## Finding a target Young's modulus among crystals that contain lanthanum

It is to be determined which of 9 crystals that contain lanthanum reaches a Young's modulus of 166 GPa, with a tolerance of 5 GPa. The calculations are run one candidate at a time in SevenNet 0.13.0, with SevenNet-0. From earlier calculations, the following values of mean nearest-neighbour distance are available for the candidates:

```
candidate	mean nearest-neighbour distance (Å)
La6ZnInC2 (P4/mmm)	2.817
La2AlRuO6 (Fm-3m)	2.071
KLaHf2O6 (Pmm2)	2.195
LaCeCu2Sn2 (P-3m1)	2.860
CsLaPb2O6 (P4/mmm)	2.335
LaScTa2O8 (Cm)	1.995
La2ScAlO6 (Fm-3m)	2.083
LaYNi2O6 (P4/mmm)	2.055
LaMnCrIr2As12 (P-1)	2.475
```

Earlier results for crystals that contain lanthanum show that those with a larger mean nearest-neighbour distance mostly have a lower Young's modulus. This was used to guide the choice of candidates. LaMnCrIr2As12 is calculated first, and its Young's modulus comes out as 91 GPa. With the result below the target, LaYNi2O6 is calculated next, as its mean nearest-neighbour distance of 2.055 Å is smaller. This yields 201 GPa. The linear estimate from the last two results is a mean nearest-neighbour distance of about 2.189 Å. The remaining candidate nearest to that is KLaHf2O6, at 2.195 Å, and it gave 186 GPa. Following a straight line through the last two results, a mean nearest-neighbour distance of about 2.382 Å should fit. CsLaPb2O6, with 2.335 Å, is the nearest remaining and gives 140 GPa. Search outcome: no match. According to the guiding rule and the values computed so far, the wanted crystal should have a mean nearest-neighbour distance in the range 2.195 Å to 2.335 Å. No candidate left untested falls within this range. The closest value, 186 GPa, was given by KLaHf2O6.